The aim was an ionisation energy of 5.93 eV for MoSe2 (single layer), with a tolerance of 0.03 eV, reached by varying the share of Se replaced by S. All runs were done in VASP 6.6.1 at the r2SCAN+rVV10 level. The geometries used here came from an earlier relaxation with PBE. Runs were available for 0, 33.3, 66.7 and 100 %, and only for these.

A first run was made at 100 %. It gave 6.14 eV. Next came 66.7 %, which gave 5.92 eV. It was chosen because the first run, made at an extreme setting, had given a value that was too high, leaving settings on one side only.

This lay close enough to 5.93 eV, and the search was ended after two runs. By interpolating between the runs, the setting for exactly 5.93 eV was estimated at about 68.2 %.